Selecting a crystal by longitudinal speed of sound from a set of crystals of three elements

We want to find, among 13 crystals of three elements, a crystal with a longitudinal speed of sound of 2.46 km/s, allowing 0.20 km/s either way. The longitudinal speed of sound is calculated one candidate after another with PET-MAD-S 1.6 in UPET.

The table below lists, for each candidate, the mean nearest-neighbour distance obtained in earlier calculations.

```
candidate                  mean nearest-neighbour distance (Å)
B3SbP2 (Imm2)                                           2.0042
Zr3GeO8 (Pmmm)                                          2.0191
Hg3PbS4 (P-43m)                                         2.6133
SnBi2Se4 (Cmme)                                         2.9253
W3MoSi8 (P2/m)                                          2.5866
CaHgF4 (P4/mmm)                                         2.3728
PbTiO3 (cubic perovskite)                               2.1300
Ti4CN2 (I-4m2)                                          2.0819
Ru4GeSn3 (R3)                                           2.5550
Si4Ge7Sn3 (R3m)                                         2.4699
In4Sb3As (P-43m)                                        2.7356
KAgI2 (P-3m1)                                           3.1963
SiGe4C7 (Cm)                                            1.7451
```

For crystals of three elements, earlier results indicate that mean nearest-neighbour distance and longitudinal speed of sound mostly run against each other. A larger mean nearest-neighbour distance tends to mean a smaller value of longitudinal speed of sound, and we let this steer the search.

1. The first candidate is SnBi2Se4, and its longitudinal speed of sound comes out as 3.42 km/s.
2. The value lies above the target, so the next candidate should have a larger mean nearest-neighbour distance. We take KAgI2, with 3.1963 Å, and obtain 2.56 km/s.

This is the crystal we were looking for, and it took two runs to find it.